## Screening crystals of the Cu3Au type by their Young's modulus

We want a crystal with a Young's modulus of 87.04 GPa, give or take 20.00 GPa, from a set of 12 crystals of the Cu3Au type. Each candidate gets its own MACE-MPA-0 calculation in MACE 0.3.16. We have the mean nearest-neighbour distance for all candidates from earlier calculations. They are listed here.

\begin{tabular}{lr}
\hline
candidate & mean nearest-neighbour distance (Å) \\
\hline
PdIr3 & 2.74 \\
MgIn3 & 3.29 \\
LuTl3 & 3.34 \\
PtRu3 & 2.72 \\
AgBi3 & 3.45 \\
LaGe3 & 3.15 \\
TiZn3 & 2.78 \\
HfIr3 & 2.81 \\
Zr3Al & 3.10 \\
Cu3Ag & 2.68 \\
FeCo3 & 2.52 \\
CdPt3 & 2.86 \\
\hline
\end{tabular}

In earlier results for crystals of the Cu3Au type, the Young's modulus was mostly lower where the mean nearest-neighbour distance was larger. This helps decide which candidate to try.

Candidate one is TiZn3, which gives 159.30 GPa.

That is too high, so next is a crystal with a larger mean nearest-neighbour distance. This is CdPt3, at 2.86 Å, and it gives 156.38 GPa.

That is above the target. A crystal with a larger mean nearest-neighbour distance should help, so Zr3Al (3.10 Å) is next, giving 127.35 GPa.

By a linear estimate, the target needs a mean nearest-neighbour distance of about 3.43 Å. Among the remaining crystals, AgBi3 is closest at 3.45 Å. Its result is 18.88 GPa.

Drawing a straight line through the last two results, the target should lie near a mean nearest-neighbour distance of 3.23 Å. The closest remaining candidate is MgIn3 (3.29 Å), which gave 25.18 GPa.

The last result sits below the target. Next comes LaGe3, with its smaller mean nearest-neighbour distance of 3.15 Å, and it gives 88.31 GPa.

This is the one. No further candidates are needed.